**Looking through crystals of three elements for a crystal with a given Drude plasma energy**

Using Quantum ESPRESSO with PBE, we go through 14 crystals of three elements, one at a time, to find a Drude plasma energy of 3.30 eV within 0.10 eV. Here is the Fermi velocity of each candidate, as found in earlier calculations.

\begin{tabular}{lr}
\hline
candidate & mean Fermi velocity (×10⁵ m/s) \\
\hline
LiMg2Tl (Heusler) & 7.633 \\
ScInPd2 (Heusler) & 6.393 \\
HfCoSi (half-Heusler) & 1.787 \\
Zr2CN (R-3m) & 8.042 \\
Al2RhIr (Heusler) & 4.424 \\
CaCuSe2 (P4/mmm) & 6.747 \\
TaVN (P3m1) & 4.572 \\
TiNbSi2 (P4/mmm) & 3.750 \\
Zr2CN (P4/mmm) & 7.911 \\
Al2PtRh (P4/mmm) & 6.027 \\
ZrNbC2 (R-3m) & 6.252 \\
FeNi2Rh (P3m1) & 2.182 \\
CaCuO2 (P4/mmm) & 6.585 \\
AlWN2 (P3m1) & 2.386 \\
\hline
\end{tabular}

Earlier results give us a hint for crystals of three elements. Those whose Fermi velocity is higher mostly have a Drude plasma energy that is higher, so we pick candidates with that in mind.

We start with Zr2CN (P4/mmm), whose Drude plasma energy comes out as 6.00 eV. That is too high, so the next candidate should have a lower Fermi velocity: AlWN2, with 2.386 ×10⁵ m/s. It gives 3.37 eV. That lies close enough to 3.30 eV, so this is the crystal the search was meant to find.